The aim was to find which of 9 crystals that contain tin had a formation energy of −0.7932 eV/atom, within 0.0700 eV/atom. The formation energy was calculated with PBEsol in Quantum ESPRESSO 7.5, one candidate at a time.

The following table gives the mean nearest-neighbour distance of the candidates, as found in earlier calculations.

| candidate | mean nearest-neighbour distance (Å) |
|---|---|
| ZnSn3 (P6_3/mmc) | 3.1577 |
| CuAuSn8 (C222) | 2.7702 |
| CuAgSn (I4mm) | 2.7393 |
| InCuAgSn (Pm) | 2.6971 |
| Sn2CO (R-3m) | 2.4162 |
| MgIn2SnO6 (P-6m2) | 2.0300 |
| ZrSn2Pb3O9 (Amm2) | 2.1016 |
| Cd5SnO6 (P31m) | 2.1375 |
| SiSn7 (P-43m) | 2.7114 |

For crystals that contain tin, earlier results showed that the formation energy was mostly higher where the mean nearest-neighbour distance was larger. The search made use of this.

1. First, Sn2CO was calculated, giving 0.1904 eV/atom.
2. This was too high, so a crystal with a smaller mean nearest-neighbour distance came next: MgIn2SnO6, with 2.0300 Å. It gave −1.7399 eV/atom.
3. A linear estimate from the last two results placed the target near a mean nearest-neighbour distance of 2.2194 Å. The closest remaining candidate was Cd5SnO6, at 2.1375 Å, which gave −1.0545 eV/atom.

The search was stopped at this point. Judged by the results and by the rule behind the search, the crystal sought should have had a mean nearest-neighbour distance from 2.1375 Å to 2.4162 Å. None of the untried candidates lay within these bounds. The closest value recorded, −1.0545 eV/atom, belonged to Cd5SnO6.